# Screen of crystals that contain zinc by minimum direct gap

The target is a minimum direct gap of 2.76 eV, with a tolerance of 0.07 eV, among 14 crystals that contain zinc. Each candidate is calculated in turn with PBE in VASP 6.6.1. From earlier calculations, the candidates have the following values of the mean nearest-neighbour distance.

| candidate | mean nearest-neighbour distance (Å) |
|---|---|
| ZnCd2HgS4 (P3m1) | 2.494 |
| MgZn3O4 (Pmm2) | 1.994 |
| TiZnCu2S4 (I-4) | 2.315 |
| ZnGeCl6 (R-3) | 2.368 |
| Zn2Cd3HgTe6 (P3m1) | 2.775 |
| ZnGa2O4 (R3m) | 1.974 |
| Zn3TeSeS (Cm) | 2.438 |
| MgSc4ZnN4F4 (F-43m) | 2.058 |
| V2Zn3O8 (Cmce) | 1.806 |
| MgZn2CdO4 (R3m) | 2.014 |
| ScZnGaO4 (R3m) | 1.990 |
| Mg2Zn5CdTe8 (R3m) | 2.709 |
| MgZn2GeO4 (Cm) | 1.957 |
| ZnSn2PbO6 (Cm) | 2.056 |

The choice of candidates follows a pattern seen in earlier results for crystals that contain zinc: a larger mean nearest-neighbour distance mostly comes with a smaller minimum direct gap. First in line is ScZnGaO4, with a minimum direct gap of 2.26 eV. Since the value is below the target, a candidate with a smaller mean nearest-neighbour distance is chosen: V2Zn3O8, at 1.806 Å. Its result is 2.75 eV. With this result, the search has found its crystal.